# Searching crystals of space group P422 for a target mean nearest-neighbour distance

The task is to find, among 11 crystals of space group P422, a crystal whose mean nearest-neighbour distance is 2.57 Å within 0.03 Å. Calculations with MACE-MPA-0 in MACE 0.3.16 treat one candidate after another.

The mean atomic mass of each candidate is already known and listed below.

```
candidate	mean atomic mass (u)
ZrHfTi2O8	41.12
Nb8FeCoSi2	76.18
Mn2In8NiCu	95.89
HfWTe8	138.31
HfWSe8	99.41
HfWS8	61.88
Al8Co2NiPt	48.96
CoNiW8Si2	137.04
ZrHfTi2S8	51.83
Mn2ZnIn8Cu	96.45
HfTi2MoO8	41.51
```

The choice of candidate follows a pattern seen earlier for crystals of space group P422. Where the mean atomic mass is higher, the mean nearest-neighbour distance is mostly larger as well.

We begin with HfWTe8. Its mean nearest-neighbour distance comes out as 2.86 Å.

Since the value exceeds the target, HfWSe8 follows, with a lower mean atomic mass of 99.41 u. It yields 2.58 Å.

The search stops here, since this crystal meets the requirement. It took two runs.